Target for this series: a mean nearest-neighbour distance of 1.8586 Å for AlN (zinc blende), within 0.0030 Å, by adjusting the thickness of a film with (110) faces. Calculations are done with r2SCAN in the unnamed plane-wave code. No settings other than 4.6, 9.3, 13.9 and 18.6 Å could be computed in this series.

Starting at 4.6 Å, the calculation yielded 1.8163 Å. Because the first run was made at the extreme setting and its result was too low, the search can proceed in one direction only. The run at 13.9 Å followed and gave 1.8581 Å. The target is thus met within the tolerance, and the search concludes.